The question addressed here is which of 16 crystals of three elements reaches a volume per atom of 13.38 Å³, with a tolerance of 0.50 Å³. It is answered by calculating the volume per atom with LDA in SIESTA 5.4.2, candidate by candidate. The following table lists the candidates together with their mean atomic mass, which is already known.

```
candidate         mean atomic mass (u)
NaNbO3 (R3m)                        33
Li6BiSb (P4/mmm)                    47
YCo2Ge2 (I4/mmm)                    70
TaAl2Cu (P4/mmm)                    75
Ag2ICl (P3m1)                       95
WMoS4 (Pmn2_1)                      68
LiPO2 (P3m1)                        17
Ta2RuW (P4/mmm)                    162
CuRh2S4 (spinel)                    57
ZnSnO2 (I4mm)                       54
Ni2TeSe (P4mm)                      81
SrZrO3 (Pnma)                       45
ScAlN2 (P-3m1)                      25
NbCo2Mo (Cmmm)                      77
WTeSe (P-3m1)                      130
Be2SbI (P3m1)                       67
```

The search is guided by earlier results for crystals of three elements: in these, a higher mean atomic mass is mostly accompanied by a larger volume per atom.

Calculated first, NaNbO3 gives a volume per atom of 12.10 Å³.

This lies below the target. With its higher mean atomic mass of 45 u, SrZrO3 is calculated next and gives 13.41 Å³.

With this result inside the tolerance, the crystal sought has been found after two runs.